The task is to find, among 14 single layers, a crystal with an electron affinity of 5.36 eV, to within 0.09 eV. Each candidate is calculated separately with HSE06 in VASP 6.6.1. All structures had been relaxed beforehand with PBE.

Previous calculations provide the band gap of each candidate. The table lists them.

```
candidate   band gap (eV)
Pb3Br4Cl2            3.75
SnI2                 2.73
MgZnCd2Cl8           5.57
GeC                  2.84
BiSbBr6              3.26
CuI                  3.44
Y2Te2S               1.35
Hf3TeSe5             0.85
SiS2                 4.61
MnBr2                4.23
Hf3TeS5              0.80
Zr3TiS8              1.54
SrCdBr4              4.40
ZnHgCl4              3.80
```

Earlier results for single layers suggest a rule. Those with a larger band gap mostly show a smaller electron affinity, and this steers the choice.

The first candidate is SrCdBr4. Its electron affinity comes out as 3.80 eV.

The value is too low. Zr3TiS8, with a smaller band gap of 1.54 eV, comes next and gives 5.33 eV.

This is the crystal the search was looking for.